Using the unnamed code at the r2SCAN+D3(BJ)-ATM+SOC level, we search for the share of Te replaced by Se that brings the lattice parameter a of ZnBeTe2 (R3m) to 3.8025 Å within 0.0200 Å. The accessible settings are limited to 0, 33.3, 50, 83.3 and 100 %.

We start at 33.3 % and obtain 4.0347 Å.

Above target after one run, the search continues at 83.3 %, with a result of 3.8697 Å.

Still short of the target after a step in the right direction, the search continues at 100 %, yielding 3.8136 Å.

This lies within the tolerance of the target, so the search ends after three runs.